Goal: find the share of S replaced by Te at which the mean nearest-neighbour distance of InS (single layer) reaches 2.585 Å, within 0.008 Å. Calculated with PBEsol in VASP. The available settings are 0, 25, 50, 75 and 100 %. Nothing in between can be run.

First calculation at 75 % gives 2.687 Å. Too high. One run does not show which way to go. Second run at 25 %: 2.565 Å. Results at 25 % and 75 % bracket the target. Tried 50 %. Got 2.607 Å. 25 % and 50 % are neighbours, and the target of 2.585 Å falls between their results. Neither is close enough. The search ends without a match. Best is 25 %, at 2.565 Å. Linear interpolation gives about 37 % for the target.